## Matching a set mean nearest-neighbour distance for ZrTiGe2 (Pmma) by varying the biaxial strain in the (001) plane

Runs with PBEsol in GPAW are used to determine the biaxial strain in the (001) plane at which ZrTiGe2 (Pmma) has a mean nearest-neighbour distance of 2.7217 Å, within 0.0050 Å. Calculations are available only at -2, -1, 0, +1 and +2 %.

At -1 %, the first calculation gives 2.6684 Å.

At this stage the result is too low. It is known that stretching a crystal usually moves its atoms apart, so the search moved to +1 %, which gave 2.7202 Å. As this is within the tolerance around the target, the search ends.